Exercise: at which biaxial strain in the (100) plane does the volume per atom of Al2SiO5 (Pnma) reach 9.74 Å³, within 0.03 Å³? We answer this with calculations using rigid-ion Morse in LAMMPS 22 Jul 2025. A calculation is possible at -3, -1.5, 0, +1.5 and +3 %, but at no other setting.

At 0 %, the first calculation gives 10.03 Å³.

The value so far is too high. We know that stretching a crystal usually gives it more volume. So the next setting is -3 %, on the side this points to. It gives 9.75 Å³.

With 9.75 Å³, the run at -3 % meets the target. The search is over after two runs.